The question was at which pressure the density of Mg2Ge (antifluorite) would reach 3.22 g/cm³, within 0.01 g/cm³. Calculations with r2SCAN in VASP were used to answer it. Calculations could be performed at 0, 0.5, 1 and 1.5 GPa, and at these settings alone.

The search began at 0 GPa, where the value came out at 3.14 g/cm³. So far the result had been too low. It is known that pressure raises the density. The search therefore moved to 0.5 GPa, and this gave 3.17 g/cm³.

A straight line through the last two runs reached the target at about 1.33 GPa. The nearest available setting was 1.5 GPa, which gave 3.22 g/cm³. It fell within the tolerance, so the search stopped at this point.